Using PBEsol in SIESTA, the pressure was adjusted from run to run to bring the density of InTe (rock salt) to 7.5 g/cm³, within 0.1 g/cm³. The available settings are limited to 0, 1.5, 3 and 6 GPa.

The search begins at 0 GPa, which yields 6.8 g/cm³.

The value so far is too low. Since pressure raises the density, the next run used 3 GPa, which gave 7.2 g/cm³.

A straight line through the last two runs reaches the target at about 5.2 GPa. The nearest available setting is 6 GPa, which gives 7.5 g/cm³.

This is within the tolerance of the target, so the search ends here.

For reference, the runs are summarised below in the order in which they were performed.

| pressure (GPa) | density (g/cm³) |
|---|---|
| 0 | 6.8 |
| 3 | 7.2 |
| 6 | 7.5 |